# Determination of the strain along [010] under uniaxial stress at which AlGaAsP (Pm) attains a target band gap

It was to be determined at which strain along [010] under uniaxial stress the band gap of AlGaAsP (Pm) comes to 1.50 eV within 0.03 eV. Calculations were performed with GPAW 26.7.0 at the GLLB-SC level. All structures had been relaxed previously, using PBEsol. Runs are available at -4.5, -3, -1.5 and 0 % only.

A first calculation was made at 0 %, yielding 2.16 eV.

A value above the target was obtained in the first run, which used a setting at one end of the range. The search is therefore continued on the one remaining side, with −1.5 %. The result is 1.95 eV.

According to a straight line through the last two runs, the target lies at about −4.7 %. The closest setting available, −4.5 %, gave 1.50 eV.

The tolerance is met, and the search is concluded with three runs in total.

In the table below, each run described above is given in the order of execution.

```
strain (%)  band gap (eV)
0                    2.16
−1.5                 1.95
−4.5                 1.50
```